For Al3InSb4 (P-43m), the share of Sb replaced by As that gives a lattice parameter a of 6.16 Å within 0.03 Å is determined with PBE, using VASP 6.6.1. The available settings are limited to 0, 25, 50, 75 and 100 %.

The initial calculation is performed at 50 % and yields 6.08 Å. The value lies below the target. To establish the direction, a further run is made at 100 %, which gives 5.84 Å. A linear estimate from the last two runs places the target at about 33 %. The run is made at 25 %, the nearest available setting, and gives 6.21 Å. Neither 25 % nor 50 % gives a result within the tolerance, although the target of 6.16 Å lies between them and no setting exists between the two. The best of them is 25 %, at 6.21 Å. A straight line between their results meets 6.16 Å at about 35 %.

The runs are summarized in the following table in order of execution.

```
share replaced (%),a (Å)
50,6.08
100,5.84
25,6.21
```